**A search for a wanted formation energy among crystals that contain molybdenum**

There are 10 crystals that contain molybdenum to choose from. The aim is a formation energy of −2.34 eV/atom, within 0.06 eV/atom. Candidates are calculated one after the other with PBEsol in the unnamed plane-wave code. Earlier calculations give the mean nearest-neighbour distance of each candidate. The table lists them.

\begin{tabular}{lr}
\hline
candidate & mean nearest-neighbour distance (Å) \\
\hline
NbRuMo2 (P4/mmm) & 2.711 \\
ZrTi3Mo4Si8 (C2) & 2.563 \\
W4Mo (Fmmm) & 2.724 \\
TiVMo2O8 (P-1) & 1.951 \\
Ni4Mo (I4/m) & 2.501 \\
VMoN (I4\_1md) & 2.006 \\
TiPtMo2 (P4\_2/mmc) & 2.546 \\
LaVMo2 (P2/m) & 2.598 \\
HfTi2MoN4 (Pmm2) & 2.130 \\
Al10WMo (P321) & 2.734 \\
\hline
\end{tabular}

We use a rule from earlier results for crystals that contain molybdenum. In these crystals, the formation energy mostly rises with the mean nearest-neighbour distance. So a larger mean nearest-neighbour distance points to a higher formation energy.

The first crystal tried is ZrTi3Mo4Si8. The result is −0.42 eV/atom.

The value lies above the target. So the next candidate should have a smaller mean nearest-neighbour distance. We take TiVMo2O8, whose mean nearest-neighbour distance is 1.951 Å. The result is −2.32 eV/atom.

This value is close enough to −2.34 eV/atom. The search is complete after two runs.